The maximum zone-centre phonon frequency without LO shift of NbAs (I4_1md) depends on the strain along [100] under uniaxial stress. We look for the strain along [100] under uniaxial stress at which it equals 275.51 cm⁻¹, within 0.40 cm⁻¹. All runs use PBEsol in VASP. The allowed settings are -1.5, 0, +1.5 and +3 %, and no others.

The first run is at 0 %. It gives 271.93 cm⁻¹. This is too low. One run alone does not tell us which way to go, so we try -1.5 %. It gives 275.57 cm⁻¹.

This is within the tolerance. The search ends here. A finer estimate by interpolation puts exactly 275.51 cm⁻¹ at about -1.48 %.